The question here is at which biaxial strain in the (001) plane the density of CoMoSi (half-Heusler) reaches 7.32 g/cm³, within 0.01 g/cm³. Calculations with PET-OMat-S in UPET are used to answer it. Calculations are available only at the following settings: -3, -2, -1 and 0 %.

The first run, at 0 %, gives 7.12 g/cm³. With the result too low, we can rely on a simple physical fact: stretching a crystal usually lowers its density. The setting that this suggests next is -2 %, and it gives 7.26 g/cm³.

The last two runs, joined by a straight line, suggest about -2.9 %. We therefore try -3 %, the nearest available setting, which gives 7.32 g/cm³. That is close enough to the target of 7.32 g/cm³, and the search stops.

For reference, all of the runs discussed so far are collected in the following table in the order in which they were made.

```
strain (%)	density (g/cm³)
0	7.12
-2	7.26
-3	7.32
```